Finding the strain along [110] under uniaxial stress that gives BaTiO3 (cubic perovskite) a chosen volume per atom

Using PBEsol in the unnamed code, we look for the strain along [110] under uniaxial stress that brings the volume per atom of BaTiO3 (cubic perovskite) to 12.55 Å³, within 0.01 Å³. Calculations are available at -0.5, 0, +0.5 and +1 % and at no other settings.

The first run, at 0 %, gives 12.51 Å³.

At this point the value is too low. It is known that stretching a crystal usually gives it more volume, so the search moves to +1 %. The result there is 12.58 Å³.

A straight line through the last two runs reaches the target at about +0.57 %. The nearest available setting is +0.5 %, which gives 12.55 Å³.

This meets the tolerance, and the search finishes.